This entry records a search for the pressure at which Al6CuIr (P-6m2) has a density of 5.80 g/cm³, to within 0.02 g/cm³. All runs use revTPSS in VASP. Only the settings 0, 2.5, 5 and 10 GPa were available for the calculations.

At 0 GPa, the result was 5.70 g/cm³.

Given that pressure raises the density, a value that is too low indicates on which side the next setting should lie. Accordingly, 5 GPa was chosen and gave 5.91 g/cm³.

According to a linear estimate based on the last two runs, the target lies at about 2.4 GPa. The nearest possible setting is 2.5 GPa, and it gave 5.81 g/cm³.

This result falls within the accepted tolerance around the target of 5.80 g/cm³. No further setting was tested.